**Search over thickness of a film with (10-10) faces for a chosen ionisation energy in InSb (wurtzite)**

At which thickness of a film with (10-10) faces does the ionisation energy of InSb (wurtzite) come to 4.635 eV, within 0.020 eV? Calculations with PBE in GPAW 26.7.0 are used to answer this. Calculations are available only at the following settings: 4, 8.1, 12.1 and 16.1 Å.

Starting at 12.1 Å, the result is 4.564 eV. That falls short of the target, but one point alone does not indicate which way to go. A second run at 8.1 Å gives 4.621 eV. This value is acceptable, being within the tolerance, and the search concludes with two runs in all.